This section searches for the share of In replaced by Al that gives InAgO2 (P6_3/mmc) a band gap of 1.36 eV, with a tolerance of 0.06 eV. All runs use PBEsol, as implemented in VASP 6.6.1. The available settings are limited to 0, 16.7, 50, 83.3 and 100 %.

At 50 %, the first run yields 0.91 eV. This lies below the target, and the direction is not yet known. The second run, at 16.7 %, gives 0.45 eV.

A straight line through the last two runs reaches the target at about 83 %. The nearest available setting is 83.3 %, which gives 1.34 eV. With this result inside the tolerance, the search is complete after three runs.